To find the pressure at which the lattice parameter c of In3Pd3Sn2 (R3m) comes to 28.55 Å within 0.10 Å, we ran PBE calculations in VASP. Only the settings 0, 2, 4 and 6 GPa were available for the runs.

The search began at 2 GPa. The result was 29.79 Å. Because pressure usually shortens the lattice parameters and the last result was too high, the next setting followed directly: 4 GPa. Its run gave 29.15 Å. A straight line through the last two runs reached the target at about 5.9 GPa. The nearest available setting was 6 GPa, which gave 28.57 Å. With that, the target was met and the search was closed.